We searched for the strain along [001] under uniaxial stress that brought the minimum direct gap of Zn3Te2Se (I-4m2) to 2.38 eV, within 0.01 eV, using mBJ calculations in VASP. The calculations started from crystal structures that had been relaxed with PBEsol. Runs were limited to -1.2, 0, +1.2 and +2.4 %, and the answer was sought among these settings only.

The first run, at 0 %, gave 2.34 eV. Because the value was too low and one run could not tell the direction, the next run was placed at +2.4 %. It gave 2.27 eV. Drawing a straight line through the last two results gave about -1.4 % for the target. The run at -1.2 %, the nearest possible setting, gave 2.38 eV. With this result inside the tolerance, the search was complete after three runs.